We have 11 crystals of four elements, and we want the one whose minimum direct gap comes to 0.69 eV, give or take 0.10 eV. Each candidate gets its own r2SCAN calculation in GPAW.

Earlier calculations give us the formation energy of every candidate, as listed here:

```
candidate           formation energy (eV/atom)
Hf2SnPbO6 (Amm2)                        -2.704
Mg2ZnCd3O6 (P2/m)                       -1.737
Zn6TeSeS4 (P3m1)                        -0.861
Hg2Pb6Se5S3 (Pm)                        -0.554
NaLaZr2O6 (P4/mmm)                      -3.442
Al5InSb4As2 (P3m1)                      -0.344
Sr3Zr2HfO9 (Cmmm)                       -3.576
ZnAlPSe (R3m)                           -0.796
Mg3TeSeS (P3m1)                         -1.362
BaAl2SnO6 (I-42m)                       -2.532
YInSi2O7 (C2)                           -2.964
```

Earlier results for crystals of four elements show that those with a higher formation energy mostly have a smaller minimum direct gap, and we use this to guide the choice.

1. Starting with Mg2ZnCd3O6, the minimum direct gap is 1.32 eV.
2. The result exceeds the target. The next choice, Mg3TeSeS, has a higher formation energy of -1.362 eV/atom and gives 2.15 eV.
3. That went the wrong way: Mg3TeSeS took us away from the target. The formation energy is only a rough guide. Since the value lies above the target, Al5InSb4As2 follows, with its higher formation energy of -0.344 eV/atom. It yields 0.72 eV.

That matches the target of 0.69 eV, and we can stop after three runs.